A crystal with the wanted effective hole mass among crystals that contain arsenic

Which of 10 crystals that contain arsenic reaches an effective hole mass of 0.12 mₑ, within 0.01 mₑ? We compute candidates one by one using GLLB-SC in GPAW 26.7.0. We take structures that were relaxed beforehand with PBE, not with the method of these calculations.

For each candidate, the band gap is already known from earlier calculations. The table collects these values.

| candidate | band gap (eV) |
|---|---|
| BaSrMg4As4 (P-3m1) | 2.4 |
| ZnSnAsP (Cc) | 0.6 |
| AlGa2As3 (Imm2) | 1.4 |
| AlGa4As5 (Cm) | 1.0 |
| Zn2As3I (C2/c) | 1.6 |
| MgSiAs2 (Pna2_1) | 2.5 |
| AlGa3As3P (Amm2) | 1.4 |
| Ga8As3P5 (Pm) | 1.6 |
| AlIn2As3 (I-4m2) | 0.7 |
| Al6SbAs5 (P3m1) | 1.3 |

For crystals that contain arsenic, earlier results link a larger band gap to a larger effective hole mass in most cases. That guides which candidate comes next.

We begin the search at Zn2As3I, which yields 0.49 mₑ.

Since the value is too high, we try ZnSnAsP, which has a smaller band gap (0.6 eV). Result: 0.12 mₑ.

The calculation for ZnSnAsP returns 0.12 mₑ, which meets the target after two runs.